### NbAs2 (C2/m): solving for the share of As replaced by P at a wanted formation energy

Question: at what share of As replaced by P does the formation energy of NbAs2 (C2/m) reach -0.632 eV/atom, within 0.010 eV/atom? I answered this with PBEsol calculations in VASP. There are no runs outside 0, 25, 50, 75 and 100 %, so intermediate settings cannot be checked.

I began at 100 % and got -0.796 eV/atom. Too low at the extreme setting means the remaining settings are all on one side. The next run uses 75 % and returns -0.735 eV/atom. From a linear estimate the target lies at about 33 %, so next is 25 %, the closest available. It gives -0.636 eV/atom. That is close enough to -0.632 eV/atom to be within the tolerance, so no further runs are needed.